**Search over share of Al replaced by In for a set lattice parameter c of Al3BSb2As2 (Amm2)**

Target: a lattice parameter c of 11.68 Å for Al3BSb2As2 (Amm2), within 0.03 Å. To get there, the share of Al replaced by In is changed and each run is calculated in VASP with r2SCAN. Calculations are limited to 0, 33.3, 66.7 and 100 %.

First run at 100 %: 12.16 Å. First run used the outermost setting, and the value was too high. That leaves settings on one side only. Next: 66.7 %, which gives 12.04 Å.

Right direction, too short a step. The next run at 33.3 % gives 11.66 Å. This meets the target of 11.68 Å. Search ends. Between the runs, the exact value of 11.68 Å would be hit at roughly 35.1 %.